This search asks which of 9 crystals of space group P4/nmm reaches an elastic constant C11 of 81 GPa, with a tolerance of 10 GPa. The calculations use PET-MAD-S 1.6 in UPET and treat the candidates one by one.

We can draw on earlier calculations here, since they give the mean nearest-neighbour distance of every candidate. The table that follows summarizes them.

| candidate | mean nearest-neighbour distance (Å) |
|---|---|
| VPdGe | 2.5556 |
| NaMgAs | 2.7695 |
| VWN | 2.1239 |
| NbPdGe | 2.5927 |
| RbAgS | 2.9264 |
| TiNbN2 | 2.1172 |
| BaClF | 2.8448 |
| TaPdGe | 2.5944 |
| NbPd | 2.7140 |

Earlier work on crystals of space group P4/nmm shows a trend that helps here, since a larger mean nearest-neighbour distance tends to come with a lower elastic constant C11. Following this trend, we can pick the next candidate more sensibly.

Our first choice is NbPdGe. Its elastic constant C11 turns out to be 174 GPa. To bring the value down toward the target, we pick a crystal with a larger mean nearest-neighbour distance, namely NaMgAs with 2.7695 Å. It yields 88 GPa. That is close enough to 81 GPa, which makes this crystal the one we wanted. We needed two runs to find it.